**Which share of S replaced by Te brings PbS (rock salt) to the wanted longitudinal speed of sound?**

We calculate the longitudinal speed of sound of PbS (rock salt) with PET-OMAD-S in UPET 0.3.1 at several values of the share of S replaced by Te, and stop when it reaches 3.35 km/s within 0.03 km/s. At present the workflow accepts just the settings 0, 25, 50, 75 and 100 %.

At 25 %, the first calculation yields 3.25 km/s. Since the value is too low and one point gives no direction, we make a second run at 50 %. It yields 3.12 km/s. A straight line through the last two runs reaches the target at about 6 %. The nearest available setting is 0 %, and it gives 3.35 km/s. This lies within the tolerance, and the search closes after three runs.